Locating the strain along [0001] under uniaxial stress at which SiGe3 (P-6m2) attains a required density

Using VASP 6.6.1 with PBE, we determined which strain along [0001] under uniaxial stress brings the density of SiGe3 (P-6m2) to 4.46 g/cm³, allowing a deviation of 0.01 g/cm³. Runs are available at -2, -1, 0, +1 and +2 % and at no other settings.

The initial setting of +2 % results in 4.36 g/cm³. Given that stretching a crystal usually lowers its density, and that the value found so far is too low, the search continues at +1 %. The result there is 4.40 g/cm³.

The previous step fell short of the target while moving the right way. The next setting, -1 %, gives 4.46 g/cm³. This lies within the tolerance, and the search ends here.